Among 12 crystals that contain sodium, we search for one whose band gap is 4.115 eV within 0.100 eV. The candidates are calculated one by one with PBE0, using VASP 6.6.1. Structural relaxation was done beforehand with r2SCAN. For every candidate we already know the mean atomic mass, as listed below.

| candidate | structure | mean atomic mass (u) |
|---|---|---|
| K2Na2Cl2O | I4/mmm | 30.15 |
| NaAgCl2 | R-3m | 50.44 |
| NaIn2AgSe4 | Pc | 84.55 |
| NaAsCO | R3m | 31.48 |
| NaMgBi | P4/nmm | 85.42 |
| Na4HgAs2 | R-3m | 63.20 |
| NaAgCl2 | P3m1 | 50.44 |
| NaAgH2S2 | Pm | 32.83 |
| NaAuH2S2 | Pm | 47.68 |
| NaPCO | R3m | 20.49 |
| K2Na2IClO | I4mm | 43.22 |
| K2Na2I2O | I4/mmm | 56.28 |

In crystals that contain sodium, as earlier results show, the band gap mostly decreases as the mean atomic mass becomes higher. This served as our guide in the search.

We start with K2Na2Cl2O, which gives 3.230 eV. The result is below the target. We therefore pick NaPCO, whose mean atomic mass is lower at 20.49 u, and obtain 4.169 eV. This is within the tolerance of the target value, so this crystal is the one we wanted and no further candidates need to be checked.